**Searching crystals that contain rubidium for one with a wanted mean nearest-neighbour distance**

I looked for a crystal with a mean nearest-neighbour distance of 2.7216 Å, within 0.0300 Å, among 10 crystals that contain rubidium, working through them one at a time with SevenNet-0 in SevenNet.

For every candidate the mean atomic mass was already available, as the table below shows.

\begin{tabular}{lr}
\hline
candidate & mean atomic mass (u) \\
\hline
Rb2RuF6 (P-3m1) & 43 \\
RbSrAu10 (P6/mmm) & 179 \\
Rb2Ni3S4 (Fmmm) & 53 \\
Rb2TeBrF6 (Fm-3m) & 49 \\
Rb2Al2Sb2O7 (P-3m1) & 45 \\
RbHgF3 (cubic perovskite) & 69 \\
CsRbSnBr6 (F-43m) & 91 \\
Rb4ClF3 (Pm-3m) & 54 \\
Rb2Sn2O5 (P4/mmm) & 54 \\
RbInCuN2 (P-4m2) & 58 \\
\hline
\end{tabular}

For crystals that contain rubidium, earlier results show the mean atomic mass and mean nearest-neighbour distance mostly rise together: where the mean atomic mass is higher, the mean nearest-neighbour distance is mostly larger as well. That guided the choice.

1. For Rb2TeBrF6, the first one I calculated, the result was 2.4261 Å.
2. This was too low, which called for a higher mean atomic mass. I chose CsRbSnBr6 at 91 u, and the result was 2.9350 Å.
3. A linear estimate from the last two results gives a mean atomic mass of roughly 73 u, so I took RbHgF3, the nearest of those left at 69 u, and got 2.5080 Å.

No match turned up. Based on the rule behind the search and on what we have so far, the mean atomic mass of the crystal we are after ought to lie between 69 u and 91 u. The untried candidates all fall outside that range, so the search stops here, with CsRbSnBr6 at 2.9350 Å as the closest result.